Goal: a formation energy of -0.48 eV/atom, within 0.05 eV/atom, among 10 crystals that contain chromium. Method: PBEsol in the unnamed plane-wave code, applied to one candidate after another. For each candidate, the mean atomic mass is already known:

\begin{tabular}{lr}
\hline
candidate & mean atomic mass (u) \\
\hline
Ti3CrN4 (P-6m2) & 31.5 \\
Ca2CrHgS4 (P4/mmm) & 57.6 \\
Hf2Nb2CrC5 (R3m) & 65.5 \\
Cr2CdTe4 (spinel) & 103.8 \\
CrWN2 (R3) & 66.0 \\
Nb4CrN5 (I4/mmm) & 49.4 \\
CrFeSe2 (P-3m1) & 66.4 \\
Cr2CdSe4 (spinel) & 76.0 \\
Y2MnCrO6 (P-6m2) & 38.1 \\
Ti3CrN4 (C2/m) & 31.5 \\
\hline
\end{tabular}

We know something from earlier results. In crystals that contain chromium, the formation energy is mostly higher when the mean atomic mass is higher. The search uses this.

1. We calculate Nb4CrN5 first. Its formation energy is -1.04 eV/atom.
2. Below the target, so we move to a higher mean atomic mass. CrWN2 (66.0 u) yields -0.53 eV/atom.

This is the crystal we were looking for. Its result matches the target, -0.48 eV/atom.